## Finding a crystal of a chosen volume per atom among crystals of space group P-43m

The 8 candidates are crystals of space group P-43m, and the aim is a volume per atom of 9.233 Å³ within 0.500 Å³. Calculations use LDA in Quantum ESPRESSO, one candidate per run.

For guidance, the already known mean atomic mass of every candidate is tabulated below.

\begin{tabular}{lr}
\hline
candidate & mean atomic mass (u) \\
\hline
ScGa3N4 & 38.8 \\
ZnCd3S4 & 66.4 \\
Li4Zn4AsP3 & 38.1 \\
Al4AsP3 & 34.5 \\
MgCd3Se4 & 84.7 \\
ScAl3N4 & 22.7 \\
Li4Zn4As3P & 45.4 \\
ScB3N4 & 16.7 \\
\hline
\end{tabular}

Earlier results for crystals of space group P-43m show that those with a higher mean atomic mass mostly have a larger volume per atom. This was used to guide the choice.

The first candidate is Li4Zn4AsP3, with a volume per atom of 15.011 Å³.

Since the last value exceeds the target, a candidate with a lower mean atomic mass is chosen. ScB3N4 (16.7 u) gives 7.564 Å³.

From a straight line through the two latest results, a mean atomic mass of about 21.5 u is expected to meet the target. ScAl3N4, with 22.7 u, is nearest among the remaining ones. Result: 11.046 Å³.

The search ends without a match. From the results so far and the rule of the search, the wanted crystal should have a mean atomic mass between 16.7 u and 22.7 u, but none of the untried candidates falls in that range. The closest result was that of ScB3N4, at 7.564 Å³.